This section seeks the pressure that brings the volume per atom of Li3Sb (P6_3/mmc) to 18.17 Å³, within 0.10 Å³. The calculations are done with r2SCAN in GPAW 26.7.0. Only the settings 0, 1.5, 3 and 4.5 GPa were available for the runs.

With 0 GPa as the first setting, the result is 19.87 Å³. It is known that pressure lowers the volume per atom. With the present value too high, the next run therefore uses 3 GPa, which yields 18.22 Å³. Since this result is close enough to the target of 18.17 Å³, the search ends.